# Searching among crystals that contain antimony for a crystal with a chosen band gap

Calculations at the HSE06 level in VASP 6.6.1 are used here to find, one by one, which of 10 crystals that contain antimony has a band gap of 3.05 eV, within 0.10 eV. Before these calculations, all structures were relaxed with PBE. Each candidate comes with a known mean atomic mass, listed here.

```
candidate          mean atomic mass (u)
Li2TaSbO6 (P4/m)                   41.3
Li2NbSbO6 (Amm2)                   32.5
AlGa2Sb2As (P3m1)                  80.8
GaInSbP (I-4m2)                    84.3
GaIn3SbAs3 (R3m)                   95.1
In2SbAs (R3m)                     106.6
Al12Sb2As9P (Pm)                   53.0
AlBSbAs (P3m1)                     58.6
Li2Sb2SeS3 (Pm)                    54.1
AlInSbAs (Pm)                      84.6
```

For crystals that contain antimony, earlier results indicate that band gap mostly falls where mean atomic mass is higher. The search uses this to pick candidates.

1. The first candidate is Li2Sb2SeS3, with a band gap of 0.30 eV.
2. The value lies below the target. A candidate with a lower mean atomic mass is needed. Li2NbSbO6, at 32.5 u, gives 3.01 eV.

The search is complete after two runs, since this crystal meets the target.